# Finding the share of Hg replaced by Be that gives HgS (zinc blende) the wanted heat capacity at 300 K

We want to find the share of Hg replaced by Be at which HgS (zinc blende) has a heat capacity at 300 K of 20.35 J/(K·mol of atoms), within 0.30 J/(K·mol of atoms). The runs are done with PBEsol in VASP. Keep in mind that calculations are available only at 0, 25, 50, 75 and 100 %, so the answer has to be one of these settings.

Starting at 100 %, we find 18.07 J/(K·mol of atoms).

A value that is too low at an extreme setting leaves only one direction open. Accordingly, 50 % was examined next, and it gave 21.40 J/(K·mol of atoms).

The linear estimate through the last two runs is about 66 %. At 75 %, the nearest setting available, the result is 20.20 J/(K·mol of atoms).

This is within the tolerance, so the search stops here.